The aim was to find which of 10 crystals that contain oxygen has a density of 6.018 g/cm³, within 0.100 g/cm³. Candidates were calculated one after another using r2SCAN in VASP.

The table below gives the known mean atomic mass for each candidate.

| candidate | mean atomic mass (u) |
|---|---|
| Hf2GeSnO8 (Cmmm) | 56.4 |
| InAgSn2O6 (I-42m) | 55.6 |
| BaSrZrNbO6 (Pmmm) | 50.5 |
| Lu2NbAlO7 (Cm) | 52.9 |
| Sr3WO6 (Fm-3m) | 54.3 |
| ZrSiO4 (Cmmm) | 30.6 |
| SiGeS2O2 (C2) | 32.8 |
| AgReO4 (I4_1/a) | 59.7 |
| TiRuPb4O8 (Cmmm) | 79.0 |
| TaBiO4 (I4_1/amd) | 75.7 |

The search is guided by a trend seen in earlier results for crystals that contain oxygen. In these, a higher mean atomic mass is mostly accompanied by a higher density.

The first candidate was TiRuPb4O8, with a density of 9.235 g/cm³. To lower the result, the next candidate needed a lower mean atomic mass. Lu2NbAlO7, with 52.9 u, gave 6.193 g/cm³. Drawing a straight line through the last two results gives a mean atomic mass of about 51.4 u for the target. We chose BaSrZrNbO6, at 50.5 u, and obtained 5.980 g/cm³. It is therefore the crystal that was looked for. The search required three runs.